# Search over pressure for the lattice parameter c of Sr2TiO4 (I4/mmm)

Looking for the pressure that gives Sr2TiO4 (I4/mmm) a lattice parameter c of 12.8736 Å (within 0.0100 Å). Using rigid-ion Morse in LAMMPS. We can compute at 0, 2, 4, 6 and 8 GPa and at no other settings.

Run 1, at 8 GPa, gives 12.7181 Å.

The result is too low. From physics, pressure usually shortens the lattice parameters. So the search goes to 4 GPa. It gives 12.8224 Å.

From a straight line through the last two results: about 2.0 GPa. Nearest setting, 2 GPa, gives 12.8798 Å.

This is within the tolerance of the target. The search ends.